# A search over the pressure for a desired lattice parameter b in Ge6Te3Se2S (C2/m)

The aim is to determine the pressure at which the lattice parameter b of Ge6Te3Se2S (C2/m) reaches 12.235 Å to within 0.020 Å. The question is addressed through calculations with vdW-DF-cx in SIESTA. Runs were possible at 0, 1.5, 3 and 6 GPa only, and the discussion below is confined to these settings.

As a starting point, the calculation at 0 GPa gives 12.323 Å. At 1.5 GPa, the calculation gives 12.228 Å. This setting was selected because the preceding value was too high and because pressure usually shortens the lattice parameters.

As this value is within the tolerance of the target, the search is concluded, having required two runs in total. Between the runs, interpolation gives about 1.39 GPa as the setting at which the value would be exactly 12.235 Å.